The task is to find, among 12 crystals of space group P-3m1, one with a minimum direct gap of 1.129 eV, within 0.200 eV. Candidates are calculated one by one with G0W0@PBE in VASP. Structure relaxation was done separately, with r2SCAN.

Each candidate's mean atomic mass is already available. The table shows it:

| candidate | mean atomic mass (u) |
|---|---|
| Sb2O3 | 58 |
| CaCd2As2 | 83 |
| YAl5N6 | 26 |
| Rb2PtC2 | 78 |
| CaBe2As2 | 42 |
| Hf2TiO6 | 56 |
| Mg2ZnO3 | 27 |
| YIn5N6 | 62 |
| ScAl2GaO6 | 26 |
| YGa5N6 | 43 |
| SiGe | 50 |
| Bi2O3 | 93 |

The choice is guided by earlier results. For crystals of space group P-3m1, a higher mean atomic mass mostly means a smaller minimum direct gap.

1. The search begins with CaBe2As2. The result is 2.376 eV.
2. Too high. Next comes Sb2O3, whose mean atomic mass is higher at 58 u. Its result is 1.013 eV.

This crystal meets the target. No further candidates are needed.